### Determination of the pressure at which GaN (wurtzite) attains a specified mean nearest-neighbour distance

This entry determines, by calculations with PBEsol in ABINIT, the pressure that brings the mean nearest-neighbour distance of GaN (wurtzite) to 1.943 Å within 0.001 Å. Calculations are available at the following settings only: 0, 1.5, 3, 4.5 and 6 GPa.

The first calculation, at 0 GPa, yields 1.948 Å. The last value was too high, and pressure usually brings the atoms closer together. Accordingly, 3 GPa is tried next and yields 1.938 Å.

From the last two runs, a linear estimate puts the target at about 1.5 GPa. At 1.5 GPa, the nearest setting to this, the result is 1.943 Å. This falls within the tolerance of the target, so the search ends.